This search goes through 14 cadmium-doped crystals that contain phosphorus one at a time, calculating the change in volume per atom with GFN1-xTB in tblite 0.8.0, until one reaches 0.889 % within 0.050 %. The distance to the site's neighbours of each candidate is already known from earlier calculations:

```json
[
  {"candidate": "Ga2AsP", "crystal structure": "R3m", "defect": "Cd-doped, cell of 28 atoms", "mean distance to neighbours (Å)": 2.6611},
  {"candidate": "Al2AsP", "crystal structure": "Cm", "defect": "Cd-doped, cell of 36 atoms", "mean distance to neighbours (Å)": 2.6784},
  {"candidate": "GaP", "crystal structure": "R3m", "defect": "Cd-doped, +1.6% biaxial strain in the (111) plane, cell of 32 atoms", "mean distance to neighbours (Å)": 2.6158},
  {"candidate": "Al5As4P", "crystal structure": "R3m", "defect": "Cd-doped, cell of 30 atoms", "mean distance to neighbours (Å)": 2.6832},
  {"candidate": "Al3GaAs2P2", "crystal structure": "Cm", "defect": "Cd-doped, cell of 32 atoms", "mean distance to neighbours (Å)": 2.6771},
  {"candidate": "Al3GaAsP3", "crystal structure": "Pmm2", "defect": "Cd-doped, cell of 32 atoms", "mean distance to neighbours (Å)": 2.6665},
  {"candidate": "Al3AsP2", "crystal structure": "Imm2", "defect": "Cd-doped, cell of 30 atoms", "mean distance to neighbours (Å)": 2.6946},
  {"candidate": "Al4As3P", "crystal structure": "Pmm2", "defect": "Cd-doped, cell of 32 atoms", "mean distance to neighbours (Å)": 2.6810},
  {"candidate": "Al2Ga2AsP3", "crystal structure": "Fmm2", "defect": "Cd-doped, cell of 32 atoms", "mean distance to neighbours (Å)": 2.6627},
  {"candidate": "GaInAsP", "crystal structure": "P-4m2", "defect": "Cd-doped, +1.5% biaxial strain in the (001) plane, cell of 32 atoms", "mean distance to neighbours (Å)": 2.6551},
  {"candidate": "Ga3InP4", "crystal structure": "R3m", "defect": "Cd-doped, +3% biaxial strain in the (0001) plane, cell of 32 atoms", "mean distance to neighbours (Å)": 2.6051},
  {"candidate": "Al4GaP5", "crystal structure": "R3m", "defect": "Cd-doped, cell of 30 atoms", "mean distance to neighbours (Å)": 2.6877},
  {"candidate": "AlP", "crystal structure": "zinc blende", "defect": "Cd-doped, cell of 32 atoms", "mean distance to neighbours (Å)": 2.6955},
  {"candidate": "Ga2InAs2P", "crystal structure": "P3m1", "defect": "Cd-doped, cell of 24 atoms", "mean distance to neighbours (Å)": 2.6429}
]
```

Among earlier results for cadmium-doped crystals that contain phosphorus, those with a larger distance to the site's neighbours mostly have a larger change in volume per atom, which guides the choice here. First up is Cd-doped Ga2AsP: its change in volume per atom comes out at 1.442 %. The result is above the target, so we moved to Cd-doped GaP, whose distance to the site's neighbours is smaller at 2.6158 Å. It gives 0.855 %. That identifies the crystal sought, and no further candidates are needed.